Finding the pressure that gives AlRh (CsCl type) the wanted mean nearest-neighbour distance

The goal is a mean nearest-neighbour distance of 2.554 Å for AlRh (CsCl type), within 0.002 Å. We change the pressure and calculate the mean nearest-neighbour distance with LDA, using Quantum ESPRESSO 7.5. You can run the calculation at 0, 2.5, 5, 7.5 and 10 GPa, but at no other setting.

At 7.5 GPa, the first run gives 2.529 Å. The value so far is too low. Since pressure usually brings the atoms closer together, we move to 2.5 GPa. It gives 2.546 Å.

We draw a straight line through the last two results. It meets the target at about 0.1 GPa. We run at 0 GPa, the closest setting we have, and get 2.555 Å. This lies within the tolerance. The search took three runs.